Our question concerns Si3N4 (P6_3/m): what strain along [11-20] under uniaxial stress brings its volume per atom to 10.63 Å³, give or take 0.01 Å³? To find out, we run MACE-MPA-0+D3(BJ) calculations in MACE. For this task, the runs have been set up at 0, +1.5, +3 and +4.5 % and at no other settings.

At 0 %, where we start, the calculation gives 10.41 Å³. Our current result is too low, and we know that stretching a crystal usually gives it more volume. This tells us which side of the range to search, and the next run, with +3 %, gives 10.55 Å³. If we draw a straight line through the two most recent results, it meets the target near +4.7 %. We therefore run at +4.5 %, the closest setting we can use, and get 10.63 Å³. This meets the target of 10.63 Å³ within the tolerance, and the search is complete.